**Tuning of the volume per atom of Al2GaAs2P (P3m1) by strain along [0001] under uniaxial stress**

Sought is the strain along [0001] under uniaxial stress at which Al2GaAs2P (P3m1) has a volume per atom of 22.14 Å³, within 0.02 Å³. Calculations with GFN1-xTB in tblite are used. Results can be obtained at -1.5, -0.75, 0, +0.75 and +1.5 % and at no intermediate or additional settings.

Starting at +1.5 %, the result is 22.27 Å³. It is known that stretching a crystal usually gives it more volume. With the current value too high, 0 % was therefore chosen next, and 22.09 Å³ was obtained. From a straight line through the last two results, the target is expected at about +0.42 %. The run at +0.75 %, the nearest possible, gives 22.18 Å³. The search ends without a match. The results for 0 % and +0.75 %, which are adjacent settings, bracket 22.14 Å³, yet both fall outside the tolerance. +0.75 % comes closest, at 22.18 Å³. Linear interpolation places the target at roughly +0.42 %.